The aim is to find the biaxial strain in the (100) plane at which the minimum direct gap of Si3Ge3N8 (Cc) reaches 3.657 eV, within 0.010 eV. This is determined by calculations with r2SCAN+D3(BJ)-ATM in the unnamed code. The geometries were taken from an earlier relaxation with PBE. Runs can be carried out at -1, 0, +1 and +2 % and at no other settings.

The search was started at -1 %, where a value of 3.709 eV was obtained. A value that was too high was obtained with the first run, which used an extreme setting. Settings on one side only are left to be tried. 0 % was run next and yielded 3.658 eV. This lies within the tolerance, and the search was completed.